**Searching crystals of space group P2_1/c for a chosen density**

Here the question is which of 10 crystals of space group P2_1/c reaches a density of 5.303 g/cm³, within 0.100 g/cm³. We answer it by calculating one candidate after another with PBEsol in VASP.

The table below lists the mean atomic mass of each candidate, which is already known.

```
candidate,mean atomic mass (u)
AgSb2,117
CdP4,47
HfTaO4,71
HfS2,81
SrVAs2,72
CO2,15
VInSe4,80
La2YScO6,51
MgAs4,65
Sn2O3,57
```

The choice follows a trend from earlier results for crystals of space group P2_1/c: those with a higher mean atomic mass mostly have a higher density.

The first candidate is SrVAs2, and its density is 4.576 g/cm³.

The value lies below the target, and HfS2, with a higher mean atomic mass of 81 u, comes next. The calculation yields 6.929 g/cm³.

That is too high, so the next candidate has a lower mean atomic mass: VInSe4, at 80 u. It gives 6.328 g/cm³.

The search finds no crystal that meets the target. Its rule and the data collected so far limit the mean atomic mass of the wanted crystal to the range from 72 u to 80 u, but the list of untried candidates contains none in that range. SrVAs2 gives the nearest value, 4.576 g/cm³.